The task is to determine the share of As replaced by P that brings the density of ZnInAsTe (R3m) to 5.153 g/cm³ within 0.020 g/cm³. All runs use HSE06 in the unnamed code. Calculations can be carried out for 0, 33.3, 66.7 and 100 % only, and at no other setting.

The search starts at 66.7 %, which gives 5.287 g/cm³. This is above the target. One run does not show which direction to go, so a second run is made at 0 %. It gives 5.516 g/cm³.

The result moved away from the target, so the search reverses to 100 %, which gives 5.162 g/cm³. This satisfies the tolerance, so no further runs are needed. Total: three runs.